HfRhGe (P-62m): density of states near the Fermi level against strain along [0001] under uniaxial stress

Question: at which strain along [0001] under uniaxial stress does the density of states near the Fermi level of HfRhGe (P-62m) reach 0.52 states/eV per atom, within 0.01 states/eV per atom? Calculations with r2SCAN in VASP 6.6.1 answer it. The only available settings are -2, -1, 0, +1 and +2 %.

The search starts at 0 %, which gives 0.58 states/eV per atom. This is above the target. With a single run the direction is unclear, so -1 % is tried next: 0.61 states/eV per atom. Drawing a straight line through the last two results puts the target near +2.0 %. The closest available setting is +2 %, which gives 0.52 states/eV per atom. With this result inside the tolerance, the search is complete.